Finding the pressure that gives Cu2O (Pn-3m) a target lattice parameter a

The lattice parameter a of Cu2O (Pn-3m) depends on the pressure, and the task is to find the setting at which it equals 4.1799 Å within 0.0070 Å. All calculations use r2SCAN in VASP. Only the settings 0, 4, 8 and 16 GPa are available for the runs.

At 0 GPa, the first run gives a value of 4.2570 Å. So far the value is too high. Since pressure usually shortens the lattice parameters, the next setting should lie on the side that corrects this, and 8 GPa was chosen. It gave 4.1807 Å. With this result the target of 4.1799 Å is met within the tolerance, and the search ends.